## Selection of a crystal with a target mean nearest-neighbour distance from crystals of space group P-3m1

A mean nearest-neighbour distance of 2.443 Å, within 0.020 Å, was sought among 12 crystals of space group P-3m1 by calculating one candidate at a time with SCAN in VASP 6.6.1. The mean atomic mass of each candidate is already known and is listed below.

| candidate | mean atomic mass (u) |
|---|---|
| LaAl2BiO6 | 49.8 |
| SrSi2Pb2 | 111.6 |
| Ga3Pt2 | 119.9 |
| Pt3Si2 | 128.3 |
| TaNbC | 95.3 |
| Ni2RuSi6 | 43.0 |
| Si3Ge | 39.2 |
| Zr3CN2 | 52.3 |
| Nb4W5 | 143.4 |
| In4Au3Sn2 | 143.1 |
| MgBe2As2 | 38.4 |
| Ni2IrSi6 | 53.1 |

The selection was guided by earlier results for crystals of space group P-3m1, in which a higher mean atomic mass is mostly accompanied by a larger mean nearest-neighbour distance.

The first candidate is Ni2IrSi6, whose mean nearest-neighbour distance was calculated as 2.340 Å.

This result is too low, so a candidate with a higher mean atomic mass was taken next: TaNbC, with a mean atomic mass of 95.3 u. It gave 2.192 Å.

Contrary to expectation, the result for TaNbC lies further from the target, so the mean atomic mass alone is not decisive. Further candidates were then calculated. A crystal with a higher mean atomic mass was needed after this low value, and Pt3Si2, at 128.3 u, was calculated, giving 2.436 Å.

This crystal is thus the one that was looked for, and no further candidates were calculated.